For TiS2 (CdI2 type), which biaxial strain in the (0001) plane gives a volume per atom of 16.870 Å³ within 0.080 Å³? Calculations with LDA in SIESTA 5.4.2 decide. Runs can be made only at -3, -1.5, 0, +1.5 and +3 %.

Run 1 (0 %): 17.228 Å³. It is known that stretching a crystal usually gives it more volume. With the value too high, the search moves to −3 %, which gives 16.438 Å³. Estimate (straight line, last two runs): −1.4 %. Available setting closest to it: −1.5 %, with 16.833 Å³. This is within the tolerance, and the search ends.